A target minimum direct gap among crystals that contain aluminium

Among 13 crystals that contain aluminium, the search looks for one with a minimum direct gap of 3.0 eV, within 0.1 eV. Each candidate is calculated separately with rev-vdW-DF2 in Quantum ESPRESSO.

Values of the volume per atom, known from earlier calculations, are available for every candidate:

```
candidate   structure  volume per atom (Å³)
AlB7N8           Amm2                 9.412
AlB3PN3         P-6m2                13.167
AlBN2            Cmm2                11.797
AlBN2           P-3m1                12.425
AlInTeSe         P3m1                30.544
Al2Ga2Se3S       P3m1                24.231
AlGe2SbS5        P3m1                20.516
GaAlN2           Pmma                15.404
AlH2N            P3m1                 9.823
Al3B3AsN5        Amm2                12.783
Al2SeS          P-6m2                23.559
AlB7P8           Pmm2                16.919
AlB3AsN3         Imm2                11.869
```

The choice of candidate follows a trend from earlier results for crystals that contain aluminium: where the volume per atom is larger, the minimum direct gap is mostly smaller. Calculation of AlBN2 (Cmm2) comes first and gives 2.5 eV. Since the value is below the target, a crystal with a smaller volume per atom is chosen next. This is AlB7N8, at 9.412 Å³, and it gives 3.0 eV. That is within the tolerance, which ends the search with this crystal.